Out of 14 crystals of space group R3m, the goal is one with a mean nearest-neighbour distance of 2.491 Å, within 0.020 Å. Candidates are calculated one after another with PET-OMat-S in UPET. For each candidate the mean atomic mass is already available:

```
candidate    mean atomic mass (u)
In4BSb2P3                   80.65
AlIn3As2P2                  72.90
ZnCd7Te4S4                  93.18
Ga2In3P5                    63.88
BiSb                       165.37
Si7Ge2Sn                    46.06
Ti2AlPt2P                   90.64
InBP2                       46.89
Ge5Sn2Pb                   100.97
Ga2In2SbAs3                 89.45
Cd4Te2SeS                  101.98
MgZn4Se5                    68.07
ZrTiCN                      41.28
Zn3Cd2SeS4                  62.82
```

A rule of thumb from earlier work on crystals of space group R3m: where the mean atomic mass is higher, the mean nearest-neighbour distance is mostly larger. This guides the choice here. The calculation for Zn3Cd2SeS4, the first candidate, gives 2.424 Å. To bring the value up, the next candidate needs a higher mean atomic mass. That is AlIn3As2P2, with 72.90 u, which gives 2.546 Å. Fitting a straight line to the last two results gives a mean atomic mass of about 68.36 u. The remaining candidate closest to that is MgZn4Se5 (68.07 u), and it comes out at 2.491 Å. So this crystal is the one, found after three runs.